The search covers 13 crystals that contain nitrogen. For each candidate, SIESTA 5.4.2 calculates the bulk modulus with optB88-vdW. The target is 127 GPa, with a tolerance of 7 GPa.

The following table lists the volume per atom of each candidate. These values come from earlier calculations.

```
candidate  structure  volume per atom (Å³)
TiTaN2          Imm2                10.429
B2PN           P-4m2                 8.949
Y2InN3         P-3m1                14.220
Y2PN          P4/mmm                18.993
AlIn3N4        P-43m                14.760
YAlN2           P3m1                14.469
Al4PN3            Cm                13.037
TiN        rock salt                 9.627
Sc2AlInN4       Cmmm                11.263
Li2PbAsN      P4/mmm                17.074
ZrN        rock salt                12.221
GaBN2            R3m                 8.902
HfGeN2        P4/mmm                12.214
```

For crystals that contain nitrogen, earlier results show a trend. Where the volume per atom is larger, the bulk modulus is mostly lower. The choice of candidates follows this trend.

Candidate one is Y2InN3. It yields 156 GPa. Since the value is too high, the next crystal needs a larger volume per atom. AlIn3N4 has a volume per atom of 14.760 Å³. Its calculated value is 131 GPa. The sought crystal has been found. No further candidates are checked.